At which share of S replaced by Se does the volume per atom of SrS (rock salt) come to 29.5 Å³, within 0.1 Å³? Calculations with PET-OMAD-S, run in UPET 0.3.1, are used to answer this. Only the settings 0, 25, 50, 75 and 100 % can be used for runs.

At 100 %, the first result is 29.7 Å³. The result from the first run, made at one end of the settings, is too high. The search is thus confined to one side, and 75 % follows. The value obtained is 29.0 Å³. No setting meets the target. The results for the neighbouring settings 75 % and 100 % bracket 29.5 Å³, yet both fall outside the tolerance. 100 % comes closest, at 29.7 Å³. A straight line between the two results reaches the target near 93 %.